## Density among crystals of two elements

We looked for a crystal among 13 crystals of two elements whose density is 5.41 g/cm³, with a tolerance of 0.40 g/cm³. Each candidate was calculated in turn with BLYP+D3(BJ) in the unnamed code. To guide the search, the table shows the known mean atomic mass of each candidate.

```
candidate           mean atomic mass (u)
HfN (NiAs type)                       96
AuW (zinc blende)                    190
TlS (CsCl type)                      118
HgTe (zinc blende)                   164
TaN (P-62m)                           97
GaSb (I-4m2)                          96
GeAs (I4mm)                           74
TiC (rock salt)                       30
Ni2Si (Pnma)                          48
TiNi (CsCl type)                      53
LiCl (rock salt)                      21
BAs (zinc blende)                     43
TiO2 (P2_1/c)                         27
```

To pick candidates, we used a trend from earlier results for crystals of two elements. There, a higher mean atomic mass mostly comes with a higher density.

1. First we calculated TiNi: 6.92 g/cm³.
2. The value is above the target, so we picked TiC, which has a lower mean atomic mass (30 u). Its result is 5.06 g/cm³.

This crystal fits the target of 5.41 g/cm³, and the search ends after two runs.